## Dependence of the lattice parameter a of AgAuPd2 (C2/m) on pressure

The task is to locate the pressure for which the lattice parameter a of AgAuPd2 (C2/m) equals 9.26 Å, with a tolerance of 0.01 Å. All runs use PET-OMat-S in UPET. Calculations are available only at 0, 5, 10 and 15 GPa, so the question can be answered only for these settings.

The first run, at 0 GPa, gives 9.44 Å. It is known that pressure usually shortens the lattice parameters. With the current value too high, the search therefore continues at 5 GPa, where the result is 9.34 Å. A straight line through the last two runs reaches the target at about 9.0 GPa. The nearest available setting is 10 GPa, which gives 9.26 Å. With this value inside the tolerance, no further runs are needed.